Sought: the thickness of a film with (11-20) faces that gives AlBPN (P3m1) a minimum direct gap of 1.62 eV ± 0.02 eV. Method: PBE. Program: the unnamed code. Calculations are available only at 6.3, 7.9, 9.5 and 11.1 Å.

The search begins at 6.3 Å with a result of 1.91 eV.

The value from the first run, taken at the outermost setting, was too high. This left one side of the range open, and 9.5 Å was tried next, with the result 1.61 eV. This meets the target within the tolerance. No further runs were made.